We determine the strain along [100] under uniaxial stress at which the density of Ga2In3Sb3As2 (Cm) reaches 5.657 g/cm³, within 0.004 g/cm³, using PBEsol calculations in VASP 6.6.1. Calculations are available only at -1.5, -0.75, 0, +0.75 and +1.5 %.

The first run, at +1.5 %, gives 5.592 g/cm³.
The value so far is too low. Since stretching a crystal usually lowers its density, the next run used +0.75 %, which gave 5.615 g/cm³.
Drawing a straight line through the last two results gives about −0.62 % for the target. At −0.75 %, the nearest setting available, the result is 5.659 g/cm³.
This result lies within the tolerance, which ends the search after three runs.